### Finding a crystal among crystals that contain copper that has the wanted density

This entry follows a search through 13 crystals that contain copper for a density of 7.395 g/cm³, within 0.200 g/cm³. Each candidate is calculated in turn with LDA, using VASP.

We already have the mean atomic mass for all candidates, as shown here:

```
candidate,structure,mean atomic mass (u)
CuO,rock salt,39.77
Al2Cu,antifluorite,39.17
CuO,P4_2/mmc,39.77
Ba2YCu3O6,P4/mmm,54.18
Cu3AsSe4,I-42m,72.68
CuF2,P2_1/c,33.85
TlCuF6,Fm-3m,47.74
CuI,zinc blende,95.22
CuAu,P4/mmm,130.26
Cu3Sb,Cu3Au type,78.10
InCu2,P6_3/mmc,80.64
ScCu3,Fm-3m,58.90
Cu2As,P4/nmm,67.34
```

Since earlier results for crystals that contain copper show a higher mean atomic mass mostly going with a higher density, the search follows that pattern when choosing candidates.

The search begins with TlCuF6, at 5.065 g/cm³. The result is below the target, so the next candidate should have a higher mean atomic mass. Cu2As, with 67.34 u, comes out at 8.407 g/cm³. The last two results, joined by a straight line, point to a mean atomic mass near 61.40 u. Of the remaining crystals, ScCu3 fits best (58.90 u). Its result is 7.404 g/cm³. That fits, so the search stops with this crystal.